# Picking a candidate from films that contain cadmium with a given ionisation energy

We have 9 films that contain cadmium and want the one whose ionisation energy is 4.85 eV, give or take 0.04 eV. Each candidate is calculated separately with WC in GPAW 26.7.0. Before these calculations, the structures had been relaxed with a different method, r2SCAN.

Earlier calculations give the following band gaps for the candidates:

\begin{tabular}{lrrr}
\hline
candidate & crystal structure & film & band gap (eV) \\
\hline
CdF2(111) & fluorite & 9.3 Å & 3.13 \\
CdPb2S3(100) & Immm & 4.0 Å & 1.88 \\
ZnCd2SeS2(100) & I-4m2 & 8.1 Å & 1.47 \\
CdPbAsP(010) & Cc & 12.9 Å & 0.27 \\
Cd2PCl(11-20) & R3m & 10.8 Å & 0.84 \\
CdSiTeC(11-20) & R3m & 5.8 Å & 0.72 \\
Cd3TeSeS(100) & Imm2 & 8.7 Å & 1.14 \\
CdSe(10-10) & wurtzite & 3.8 Å & 1.71 \\
Cd2TeSe(100) & P4/nmm & 4.2 Å & 0.74 \\
\hline
\end{tabular}

What helps in picking candidates is that, for films that contain cadmium, earlier results mostly pair a larger band gap with a higher ionisation energy. The first candidate is CdF2(111), and its ionisation energy comes out at 8.22 eV. The result is above the target, so I moved to a crystal with a smaller band gap, namely CdSiTeC(11-20) (0.72 eV). That gives 5.19 eV. The linear estimate through the last two runs is a band gap near 0.45 eV. The best match left is CdPbAsP(010), with 0.27 eV, giving 4.87 eV. So this crystal is the one, found after three runs.